We want to find the biaxial strain in the (0001) plane at which the Fermi velocity of NiB (NiAs type) comes to 3.549 ×10⁵ m/s, to within 0.009 ×10⁵ m/s, and use RPBE calculations in Quantum ESPRESSO for this purpose. It is worth keeping in mind that the runs are limited to a fixed set of settings, namely 0, +1, +2 and +3 %.

Our first run is at 0 %. It gives 3.737 ×10⁵ m/s. Since the first run, made at the end of the range, gave a value that was too high, every setting that could lower it lies on the same side. We take +2 % next and find 3.599 ×10⁵ m/s. A straight line through the last two runs reaches the target at about +2.7 %. The nearest setting available is +3 %, which gives 3.553 ×10⁵ m/s. The result therefore meets the target of 3.549 ×10⁵ m/s within the tolerance, and we end the search.

For reference, the runs described in this section are gathered below, listed in the order in which they were performed.

| strain (%) | mean Fermi velocity (×10⁵ m/s) |
|---|---|
| 0 | 3.737 |
| 2 | 3.599 |
| 3 | 3.553 |